This exercise looks for a band gap of 3.157 eV, within 0.200 eV, among 14 crystals of three elements. Candidates are run one after the other with PBE+D3 in SIESTA. These calculations start from structures relaxed with r2SCAN.

The mean atomic mass of every candidate is already known and is listed below.

| candidate | mean atomic mass (u) |
|---|---|
| AlIn3N4 (Pm) | 53.4 |
| SrSi6N8 (Imm2) | 24.5 |
| Ga5InN6 (P3m1) | 45.6 |
| MgHg2Te3 (I-4m2) | 134.7 |
| SiGeO4 (P321) | 27.5 |
| Si3GeO8 (P312) | 23.7 |
| Si2GeP4 (P2_1/m) | 36.1 |
| CaCO3 (Pnma) | 20.0 |
| CaCd2P2 (P-3m1) | 65.4 |
| In2SeS (Pmn2_1) | 85.2 |
| MgCuO3 (R-3) | 27.2 |
| Al4GeO8 (C2/m) | 23.7 |
| NaHO (P2_1/m) | 13.3 |
| Cu3PSe4 (Pmn2_1) | 67.2 |

The search is guided by earlier results for crystals of three elements: where the mean atomic mass is higher, the band gap is mostly smaller.

1. First we calculate CaCd2P2: the band gap is 0.984 eV.
2. We need a higher value and therefore a lower mean atomic mass. The next candidate, MgCuO3 (27.2 u), yields 0.000 eV.
3. The rule of thumb fails for MgCuO3, whose result moved away from the target. Since the mean atomic mass is not the only factor, we keep searching. Since the value is below the target, the next choice is NaHO, whose mean atomic mass is lower at 13.3 u. The result is 3.098 eV.

The target is met by NaHO, with 3.098 eV. This took three runs.